## Search over share of S replaced by Te for a chosen volume per atom of ZrSO (P2_13)

For ZrSO (P2_13), the share of S replaced by Te that gives a volume per atom of 16.8 Å³, within 0.1 Å³, is sought with MACE-MPA-0 calculations in MACE. Available settings for runs: 0, 25, 50, 75 and 100 %, and none in between.

Starting at 100 % gives 17.8 Å³. The first run used the extreme setting and gave a value that is too high, so only settings on one side remain. The next is 50 %, which gives 16.8 Å³. That is close enough to 16.8 Å³, within tolerance, so no further run is made.